The task was to identify, among 13 crystals that contain copper, a crystal with a density of 7.85 g/cm³ ± 0.20 g/cm³. I calculated candidates one by one using r2SCAN+rVV10 in the unnamed plane-wave code. The candidates and their known mean atomic mass are as follows.

| candidate | structure | mean atomic mass (u) |
|---|---|---|
| CoCuAgSn | Pmmm | 87 |
| NiCuO2 | I4_122 | 39 |
| In2NiCu7Ag2 | Pmm2 | 79 |
| CuPdSiGe3 | R3m | 69 |
| TiAlCuPt | F-43m | 83 |
| Cu7Pd | Fm-3m | 69 |
| NiCu7Ag2Ir2 | Pmm2 | 92 |
| CuAgAuSn | Pmmm | 122 |
| TiAlCuRh | F-43m | 60 |
| NiCu7 | Fm-3m | 63 |
| NiCu2 | fluorite | 62 |
| NiCu2Bi | Heusler | 99 |
| Fe7Cu | Fm-3m | 57 |

Earlier results for crystals that contain copper show that those with a higher mean atomic mass mostly have a higher density. I use this to guide the choice. I began with NiCu7, whose density I calculated as 9.39 g/cm³. The result is above the target. Next came Fe7Cu, with a lower mean atomic mass of 57 u, which gave 7.96 g/cm³. This is the crystal the search was meant to find, and no further candidates need checking.